### HfPbSO2 (P4/mmm): search over pressure for a target minimum direct gap

Task: find the pressure at which the minimum direct gap of HfPbSO2 (P4/mmm) reached 2.379 eV, within 0.009 eV. Calculations were run with TASK in GPAW. The calculations started from structures already relaxed with PBEsol. We could run the calculations at 0, 2.5, 5 and 7.5 GPa, and at no other settings.

The first run, at 0 GPa, gave 2.497 eV. The first run had used a setting at one end of the range, and its result was too high. Only settings on one side were left, so 2.5 GPa came next. It gave 2.440 eV.

A linear estimate placed the target at about 5.2 GPa. The run was made at 5 GPa instead, as the nearest possible setting, and gave 2.383 eV. The search ended here, since the result was inside the tolerance. Total: three runs.